# Matching a set density among crystals that contain hafnium

Among 14 crystals that contain hafnium, the search looks for a density of 7.74 g/cm³, within 0.20 g/cm³. Each candidate is calculated in turn with SevenNet-0 in SevenNet 0.13.0.

Known mean atomic masses of the candidates:

```
candidate    structure  mean atomic mass (u)
HfFeGe           P-62m                102.32
Sr3Hf2SnO9       P-3m1                 58.84
ZrHf3Pb4O12       I4mm                 82.37
Hf2InC        P6_3/mmc                120.95
ZrHfGe2O8         C222                 45.25
BaHfAl2O6         Imm2                 46.58
HfIrRu2O8         Pmmm                 58.40
SrZrHfPbO6         I-4                 66.05
Hf3Al3C5      P6_3/mmc                 61.50
ZrHf3O8           Amm2                 62.89
HfTiO4            Pmmm                 48.39
ZrHf2CN2          I4mm                 81.37
HfTiMo2Si8          P2                 53.58
Hf2Ta3WC6           Cm                 96.31
```

Among crystals that contain hafnium, a higher mean atomic mass has mostly gone with a higher density in earlier results, and the choice follows this.

For HfFeGe, the first candidate, the result is 11.11 g/cm³.

Above the target. A lower mean atomic mass is tried with SrZrHfPbO6 (66.05 u), which gives 7.69 g/cm³.

Target met: SrZrHfPbO6 gives 7.69 g/cm³, after two runs.